**Search over biaxial strain in the (0001) plane for a target mean nearest-neighbour distance of In6SbAs2P3 (P3m1)**

The question addressed is at which biaxial strain in the (0001) plane the mean nearest-neighbour distance of In6SbAs2P3 (P3m1) reaches 2.584 Å, within 0.001 Å. This is answered by MACE-MPA-0+D3(BJ) calculations in MACE 0.3.16. For this question, results can be obtained at -1.5, -1, -0.5 and 0 % only.

A first run was made at -0.5 %, giving 2.588 Å. With the value so far being too high, the search is moved towards -1 %, because stretching a crystal usually moves its atoms apart. This run gives 2.584 Å. The tolerance is met, so the search is ended here.